## Finding the biaxial strain in the (100) plane that gives ScBiO3 (Cc) a desired minimum direct gap

Using VASP with PBEsol, we looked for the biaxial strain in the (100) plane at which ScBiO3 (Cc) attains a minimum direct gap of 2.49 eV, accepting results within 0.01 eV. Runs are available at -3.6, -2.4, -1.2 and 0 % and at no other settings.

Beginning at -1.2 %, we find 2.67 eV.

This is too high, and a single run does not tell us which way to go, so we made a second run at -2.4 %. It gives 2.58 eV.

A straight line through the last two runs reaches the target at about -3.6 %. The nearest available setting is -3.6 %, which gives 2.49 eV.

This meets the target of 2.49 eV within the tolerance, which concludes the search.